Setting the density of Ga4TeSe2S (R3m) by means of biaxial strain in the (0001) plane

Runs with CHGNet 0.3.0+D3(BJ) in the chgnet package are used to find the biaxial strain in the (0001) plane at which Ga4TeSe2S (R3m) reaches a density of 5.04 g/cm³. A deviation of up to 0.01 g/cm³ is accepted. Calculations are available only at -2.4, -1.2, 0, +1.2 and +2.4 %.

Run 1 is at 0 % and gives 5.18 g/cm³. A result that is too high calls for a change of setting. The change is chosen because stretching a crystal usually lowers its density. +2.4 % is taken next. It yields 5.04 g/cm³. The target of 5.04 g/cm³ is reached within the tolerance. The search ends after two runs.